A screen of crystals that contain aluminium for a chosen minimum direct gap

The goal is a minimum direct gap of 4.402 eV, within 0.100 eV, among 9 crystals that contain aluminium. Each candidate is calculated in turn, using SCAN in VASP. Structural relaxation was done separately, with r2SCAN.

The candidates and their known mean atomic masses are as follows.

\begin{tabular}{lrr}
\hline
candidate & structure & mean atomic mass (u) \\
\hline
Al4Sb3P & Pmm2 & 63.0 \\
AlInAsP & Cm & 61.9 \\
Al3InSb3As & Cm & 79.5 \\
Lu2NbAlO7 & Cm & 52.9 \\
TaAlO4 & P2/c & 45.3 \\
AlB4As2P3 & R3m & 31.3 \\
Sc4Al3N7 & R3m & 25.6 \\
Y2Sc3Al3N8 & Cm & 31.6 \\
Al2SiGeO7 & Cm & 24.2 \\
\hline
\end{tabular}

Among crystals that contain aluminium, a higher mean atomic mass has mostly gone with a smaller minimum direct gap in earlier results, and the search uses this as a guide.

We start with Al4Sb3P, which gives 0.909 eV.

Below target, so we choose a lower mean atomic mass. Sc4Al3N7 (25.6 u) gives 1.780 eV.

With the result too low, we turn to Al2SiGeO7, which has a lower mean atomic mass (24.2 u). Result: 4.472 eV.

That matches the target of 4.402 eV, and the search among crystals stops here.